### A search over the biaxial strain in the (001) plane for a target minimum direct gap of SiSe2 (Ibam)

The task is to find the biaxial strain in the (001) plane that brings the minimum direct gap of SiSe2 (Ibam) to 2.914 eV, within 0.009 eV. Each run is a calculation with HSE06@PBE in GPAW. Each structure had first been relaxed with a different method, r2SCAN+D3(BJ). Runs are possible at -3, -1.5, 0, +1.5 and +3 %, and at no other setting.

We begin at 0 %. The result is 2.857 eV. The value is below the target. The direction to move is not yet known, so we try +1.5 %. The result is 2.912 eV. This is within the tolerance. No further run is needed.